## Finding the right biaxial strain in the (001) plane for a target minimum direct gap of PtSn2Se3S3 (Cm)

At what biaxial strain in the (001) plane is the minimum direct gap of PtSn2Se3S3 (Cm) equal to 1.455 eV, within 0.001 eV? We settle this with r2SCAN calculations in the unnamed code. The crystal structures had been relaxed beforehand, using r2SCAN+rVV10. Keep in mind that the runs are limited to 0, +0.8, +1.6 and +2.4 %.

We start at +0.8 % and get 1.452 eV. The value is too low, and one run alone does not show the direction, so we add a run at 0 %. Result: 1.455 eV. This lands close enough to 1.455 eV, and we stop.